Choosing the pressure for a desired mean nearest-neighbour distance in SnO (Cmce)

The aim of this search is to find the pressure at which the mean nearest-neighbour distance of SnO (Cmce) reaches 2.135 Å, within 0.001 Å. The question is answered with r2SCAN+D3(BJ) calculations in VASP. Runs can be carried out only at 0, 2, 4 and 6 GPa, so the answer has to be found among these settings.

Starting at 6 GPa, the calculation returns 2.131 Å. Pressure usually brings the atoms closer together, as is known from physics. With the current value too low, this fixes the side on which the next setting lies, and 2 GPa was therefore run. Its result was 2.139 Å. The last two runs define a straight line that crosses the target at about 4.0 GPa. Of the available settings, 4 GPa is closest, and it yields 2.135 Å. This result lies close enough to the target, so no further runs are needed.